Zn4CdS5 (R3m): setting the in-plane stress by way of the biaxial strain in the (0001) plane

Here the task is to find which biaxial strain in the (0001) plane gives Zn4CdS5 (R3m) an in-plane stress of 3.1 GPa, within 0.3 GPa, and PBEsol calculations in VASP do the work. Now, runs can be done at -2.4, -1.2, +1.2 and +2.4 %, but not at any other setting.

Our opening run at −1.2 % yields −1.7 GPa. The value so far is too low, and since more stretching needs more tensile stress, the next setting to try is +2.4 %, which gives 3.1 GPa. So we have hit the target of 3.1 GPa within the tolerance, and it took two runs in total.